The question is at which pressure the lattice parameter a of Ga3B2Sb2P3 (R3m) reaches 3.716 Å. A tolerance of 0.006 Å is allowed. Calculations with PET-OMAD-S in UPET answer it. We can run the calculation at 0, 2, 4 and 8 GPa, and at no other setting.

A run at 4 GPa comes first. It returns 3.684 Å.

The value so far is too low. We know that pressure usually shortens the lattice parameters. The next setting is therefore 2 GPa. It gives 3.713 Å.

The target of 3.716 Å is met within the tolerance. The search stops here.